Screening crystals that contain tungsten by density of states near the Fermi level

We calculate the density of states near the Fermi level of 8 crystals that contain tungsten one by one with PBE in CP2K until one reaches 0.40 states/eV per atom within 0.02 states/eV per atom. All structures have already been relaxed with PBEsol, and we use them as they are.

Each candidate comes with a known mean atomic mass, listed below.

```
candidate         mean atomic mass (u)
WSi2 (P6/mmm)                    80.00
TaWSi4 (Cmmm)                    79.52
Mg2CdWTe6 (I4/m)                111.05
NbWMo (P3m1)                    124.23
ZrHf2WN4 (Cmmm)                  86.01
AgIrW2 (Pmm2)                   166.94
TaW2 (Fmmm)                     182.88
K2WSnO6 (P4/mmm)                 47.67
```

Earlier results for crystals that contain tungsten show that those with a higher mean atomic mass mostly have a higher density of states near the Fermi level, and this guides the choice.

1. We start with NbWMo, which gives 0.48 states/eV per atom.
2. We are above the target and move to a lower mean atomic mass: Mg2CdWTe6, at 111.05 u, yields 0.69 states/eV per atom.
3. This time the rule of thumb fails: Mg2CdWTe6 moves the result away from the target. We keep in mind that mean atomic mass is not all that counts and go on. We are above the target and move to a lower mean atomic mass: K2WSnO6, at 47.67 u, yields 0.09 states/eV per atom.
4. By linear estimate from the last two results, the target lies near a mean atomic mass of 80.42 u. The closest remaining candidate, WSi2 at 80.00 u, gives 0.41 states/eV per atom.

This crystal meets the criterion, and the search closes.